Search for the biaxial strain in its plane that gives InI (single layer) a target mean nearest-neighbour distance

At which biaxial strain in its plane does InI (single layer) have a mean nearest-neighbour distance of 3.1719 Å? A deviation of up to 0.0020 Å is accepted. The search uses PBEsol calculations run in GPAW 26.7.0. The set of accessible settings is limited to -1.6, -0.8, 0, +0.8 and +1.6 %.

A first run at 0 % gives 3.1645 Å.

The value is too low. A single run cannot show the direction. So a second run is made at +1.6 %, giving 3.1496 Å.

The last two results define a straight line. It meets the target near −0.79 %. The next run is at −0.8 %, the nearest available setting, and gives 3.1724 Å.

The tolerance is met. The search concludes with three runs in total.